I searched for the biaxial strain in the (100) plane at which the in-plane stress of Sr2HfTiO6 (Amm2) is 5.880 GPa, give or take 0.800 GPa, using MACE-MPA-0 in MACE. Keep in mind that the calculations can only be done at -3, -1.5, +1.5 and +3 %.

The run at −3 % came first, with −9.598 GPa. With the current value too low, and given that more stretching needs more tensile stress, the sensible next step was −1.5 %. It produced −4.222 GPa. A linear estimate from the last two runs gives about +1.3 %. Running at +1.5 %, the nearest setting available, gave 3.241 GPa. From a linear estimate through the last two runs, the target should be at about +2.6 %. At +3 %, the nearest available setting, the result was 5.653 GPa. With that, the target of 5.880 GPa is met within the tolerance, and the search is done.